For KNbO3 (R3m), the band gap is to reach 2.90 eV, within 0.01 eV. The strain along [0001] under uniaxial stress needed for this is found with rSCAN calculations in Quantum ESPRESSO 7.5. The crystal structures had been relaxed with PBE before these calculations. Values can be obtained at -2, -1, 0, +1 and +2 %, but not in between.

A first run is made at 0 %. The result is 2.84 eV. This is too low. One run does not show which way to go. So a second run is made at -2 %. It gives 2.73 eV.

By a linear estimate from the last two runs, the target lies at about +1.1 %. The next run is at +1 %, the closest setting. It gives 2.90 eV. The result is close enough to the target. The search took three runs.